For GaIn4Sb2P3 (R3m), we search for the biaxial strain in the (11-20) plane that gives a mean nearest-neighbour distance of 2.5426 Å within 0.0040 Å. The calculations use PBEsol in VASP. Only the settings -4.5, -3, -1.5 and 0 % are open to calculation.

The first run, at -1.5 %, gives 2.5528 Å. The value so far is too high. Since stretching a crystal usually moves its atoms apart, the next run moves to -3 %, which gives 2.5314 Å. Neither -3 % nor -1.5 % gives a result within the tolerance, although the target of 2.5426 Å lies between them and no setting exists in between. The nearest result belongs to -1.5 %, with 2.5528 Å, and a straight line through both results meets the target at approximately -2.2 %.